## Adjusting the volume per atom of ScInN2 (Cm) by varying the share of In replaced by Al

To determine the share of In replaced by Al at which ScInN2 (Cm) attains a volume per atom of 10.219 Å³, within 0.200 Å³, a series of r2SCAN calculations was carried out in VASP 6.6.1. Only the settings 0, 33.3, 66.7 and 100 % can be examined, as the runs are restricted to these values.

The value obtained at 0 %, the starting point, is 12.080 Å³.
With the first run placed at one end of the range of settings and its result too high, the remaining candidates all lay on one side, and the following run, at 66.7 %, gave 10.774 Å³.
According to a linear estimate from the last two runs, the target lies near 95 %. At 100 %, the nearest setting available, the calculation yields 9.884 Å³.
The search ended without a suitable setting. The target of 10.219 Å³ lies between the results for the neighbouring settings 66.7 % and 100 %, but neither comes within the tolerance. The closer of the two is 100 %, with 9.884 Å³, and a straight line between the two results reaches the target at about 87 %.